The aim is to find which of 13 crystals of space group R3m has an elastic constant C44 of 13.23 GPa, within 2.00 GPa, calculating one candidate at a time with PET-OMat-S in UPET 0.3.1. From earlier calculations, mean nearest-neighbour distance is already known for each candidate:

```
candidate       mean nearest-neighbour distance (Å)
MgCd4Te4Se                                    2.799
Ti2AlPt2P                                     2.547
Al2Ga2PdGe                                    2.563
Co2PtRuSi8                                    2.346
NiAgPI                                        2.454
Ga4In4BiSb3As4                                2.593
AgAu4PdSn2                                    2.862
MgSnAs2                                       2.616
Al2TeC                                        2.156
Hf2TaNbC2N2                                   2.242
MgZn3CdTe5                                    2.709
NaCrSeS                                       2.577
Zn3Cd2TeS4                                    2.446
```

Guiding the choice is a rule from earlier results for crystals of space group R3m: as mean nearest-neighbour distance rises, elastic constant C44 mostly falls. Starting with Ti2AlPt2P, the calculation gives 43.98 GPa. Since the result is too high, MgZn3CdTe5 is chosen next for its larger mean nearest-neighbour distance of 2.709 Å, and it gives 14.13 GPa. At 14.13 GPa, MgZn3CdTe5 lies within the tolerance, so the search ends after two runs.